# Matching a desired ionisation energy within a set of films with (110) faces

Which of 8 films with (110) faces has an ionisation energy of 7.657 eV, within 0.100 eV? To find out, we calculate the ionisation energy of one candidate after another with PBE in CP2K 2026.2. These calculations start from structures that had previously been relaxed with PBEsol.

The following table lists the band gap of each candidate, taken from earlier calculations.

| candidate | crystal structure | film | band gap (eV) |
|---|---|---|---|
| GeSnO4(110) | I4_1md | 6.9 Å | 1.7 |
| SiGeO4(110) | I4_1md | 8.6 Å | 3.0 |
| In5As3P2(110) | – | 11 Å, P at the surface | 0.7 |
| MgSiN2(110) | I-42d | 9.8 Å | 2.7 |
| K3Sb(110) | Fm-3m | 11.9 Å | 0.4 |
| ZrSiO4(110) | F-43m | 8.8 Å | 1.0 |
| Al5As2P3(110) | – | 10 Å, As at the surface | 0.8 |
| Mg4ZnO5(110) | I4/m | 14.2 Å | 2.4 |

For films with (110) faces, previous results indicate that the ionisation energy is mostly higher where the band gap is larger. This trend is used to choose candidates.

A first calculation, for SiGeO4(110), yields 8.417 eV.

The result lies above the target. We therefore move to a smaller band gap and calculate Mg4ZnO5(110) (2.4 eV), which yields 4.737 eV.

A straight line through the last two results places the target at a band gap of about 2.9 eV. The closest remaining candidate is MgSiN2(110) (2.7 eV), which gives 5.408 eV.

Taken together, the results and the search rule indicate that the wanted crystal should have a band gap in the range from 2.7 eV to 3.0 eV. None of the untried candidates has a band gap in this range, so the search stops here. Of all crystals computed, SiGeO4(110) came closest, with 8.417 eV.